The search covered 9 crystals that contain mercury, and the aim was a volume per atom of 25.37 Å³, within 0.40 Å³. The volume per atom was obtained for each candidate in turn with PET-OMat-S in UPET 0.3.1. For every candidate, the mean atomic mass had been known beforehand. The values are given below.

| candidate | structure | mean atomic mass (u) |
|---|---|---|
| Hg7Te5Se2 | R3m | 157.1 |
| MgCd2HgS4 | P3m1 | 72.2 |
| ZnCd2Hg2S5 | Imm2 | 85.2 |
| NaSrHg2 | Heusler | 127.9 |
| Ca2HgSb | Heusler | 100.6 |
| Zn3CdHg2S6 | P1 | 75.2 |
| Zn3HgS4 | P3m1 | 65.6 |
| ZnHg2Te2S | P3m1 | 125.6 |
| GaAgHg2Te4 | I-42m | 136.1 |

Earlier results for crystals that contain mercury had shown that those with a higher mean atomic mass mostly had a larger volume per atom, and this guided the choice.

The first crystal calculated was GaAgHg2Te4. Its volume per atom came out at 34.27 Å³. The result exceeded the target, and a candidate with a lower mean atomic mass was chosen, Zn3CdHg2S6 at 75.2 u. This gave 23.21 Å³. A linear estimate from the last two results placed the target near a mean atomic mass of 87.1 u. The closest remaining candidate was ZnCd2Hg2S5, with 85.2 u, which gave 25.18 Å³. This crystal was therefore the one sought, and the search ended after three runs.